The question addressed here is which volume per atom gives SnTe (rock salt) a pressure of 2.9 GPa, with a tolerance of 0.3 GPa. The answer is obtained from BLYP+D4 calculations in VASP. Runs can be carried out at 29.404, 30.03, 30.655, 31.906 and 33.158 Å³ only.

A first calculation is carried out at 33.158 Å³. It gives -0.4 GPa.

The present value is too low. As a smaller volume means a higher pressure, the appropriate next setting is 31.906 Å³. The calculation at this setting gives 1.0 GPa.

A straight line through the last two runs reaches the target at about 30.21 Å³. The nearest available setting is 30.03 Å³, which gives 4.1 GPa.

Fitting a straight line to the two most recent runs gives an estimate of about 30.76 Å³. The nearest setting that can be used is 30.655 Å³, where the result is 3.0 GPa.

The result matches the target within the tolerance, and the workflow stops after four runs.